Among 11 crystals of four elements, we looked for a crystal whose mean nearest-neighbour distance came to 2.10 Å, to within 0.03 Å, running MACE-MPA-0 in MACE 0.3.16 for one candidate at a time.

We already had the mean atomic mass for each candidate, as the table below shows.

```
candidate	mean atomic mass (u)
ZrTi3Al3Ga (Pm)	48.2
Fe3CoNi4Pd4 (Pmm2)	73.9
Pt2Ru2Si3Ge (Pm)	93.6
Al2GaAsN2 (P2_1)	37.8
LaTi2BiO6 (R32)	54.0
Al8Cd2NiPt (P2/m)	57.9
MgTaNbO6 (P-42_1m)	43.8
Ti2NiPtGe2 (R3m)	82.5
HfTiV2O8 (Immm)	38.0
MnCdTeSe (I-4m2)	93.5
ZnCdCu2O4 (Pmm2)	46.1
```

The choice was guided by earlier results for crystals of four elements, where those with a higher mean atomic mass mostly also had a larger mean nearest-neighbour distance.

The search began with Al8Cd2NiPt, at 2.49 Å.

To bring the value down, the next pick had a lower mean atomic mass. It was Al2GaAsN2, whose mean atomic mass was 37.8 u, and the result was 2.02 Å.

The linear estimate from the last two results gave a mean atomic mass of about 41.2 u for the target. Nearest among the rest was MgTaNbO6, at 43.8 u, with a result of 2.01 Å.

For MgTaNbO6 the value went the wrong way, which showed that mean atomic mass did not tell the whole story. The search continued. Since the result was below the target, we moved to a higher mean atomic mass and took LaTi2BiO6 (54.0 u), which gave 2.11 Å.

So this was the crystal we had been looking for.